# Finding the share of As replaced by P that gives Al5GaAs6 (C2/m) a wanted lattice parameter b

At which share of As replaced by P does the lattice parameter b of Al5GaAs6 (C2/m) reach 3.574 Å, within 0.007 Å? This is answered with PET-OMat-S calculations in UPET. Possible runs are restricted to the settings 0, 16.7, 66.7, 83.3 and 100 %.

The first run, at 83.3 %, gives 3.592 Å.

This is too high, and one run does not show which way to go, so a second run is made at 100 %. It gives 3.575 Å. Since this lies within the tolerance, the setting is accepted and the search ends.